# Screening crystals that contain vanadium for a desired formation energy

Among 9 crystals that contain vanadium, one with a formation energy of -0.94 eV/atom within 0.09 eV/atom is sought. Candidates are calculated one after the other with PBE using VASP. The volume per atom of each candidate is known from earlier calculations and is listed in the following table.

```
candidate        volume per atom (Å³)
Mg7V (I4/mmm)                    21.5
V2O5 (C2/c)                      10.6
HoVPd (P-62m)                    19.6
ZrVCu6 (Pmm2)                    13.5
Ti2VNiSi4 (Pm)                   13.9
NaMgVO4 (Cmcm)                   12.3
HfTi2V2Si3 (Pm)                  15.0
HfVNiSi4 (Cmcm)                  14.2
Nb3VCN3 (Pmm2)                   10.5
```

The choice of candidates draws on earlier results for crystals that contain vanadium, which indicate that a larger volume per atom mostly goes together with a higher formation energy. For HfVNiSi4, the first crystal considered, the formation energy comes out as -0.49 eV/atom. To lower the result, a candidate with a smaller volume per atom is selected, namely ZrVCu6 (13.5 Å³). It yields 0.01 eV/atom. This departs from the rule of thumb: the result for ZrVCu6 lies further from the target, so factors other than the volume per atom must also play a part. To lower the result, a candidate with a smaller volume per atom is selected, namely Nb3VCN3 (10.5 Å³). It yields -0.89 eV/atom. As this value is within the tolerance of the target, the search is concluded, and this crystal is the one sought.